Among 16 crystals that contain lanthanum, we look for a band gap of 1.53 eV within 0.20 eV. Candidates are run one after another with PBE in Quantum ESPRESSO. Structural relaxation was done separately, with PBEsol.

The candidates and their known mean atomic masses are as follows.

```
candidate  structure  mean atomic mass (u)
LaLu2YO6      P4/mmm                    67
La2Sc2Si3      P-6m2                    65
LaFeNi4        P-6m2                    72
La2MgO4       I4/mmm                    52
NaLaHf2O6      I-42m                    61
LaInO3          P3m1                    60
CaLaBi        I4/mmm                   129
La6In8ICl       I4/m                   120
La2TiFeO6        R-3                    48
KLaHf2O6      P4/mmm                    63
La2YScO6      P2_1/c                    51
KLaHfSnO6       P4mm                    57
La2Se2O         Pnma                    90
La3In4Cl      I4/mcm                   114
LaPO4       I4_1/amd                    39
LaYSc2O6       I-42m                    41
```

Guiding the search is a trend seen earlier in crystals that contain lanthanum, whose members with a higher mean atomic mass mostly show a smaller band gap.

We start with CaLaBi, which gives 0.00 eV.

The value lies below the target. Next is La3In4Cl, whose mean atomic mass of 114 u is lower, and it gives 0.00 eV.

Below target, so we choose a lower mean atomic mass. La2Se2O (90 u) gives 1.69 eV.

That matches the target of 1.53 eV, and the search among crystals stops here.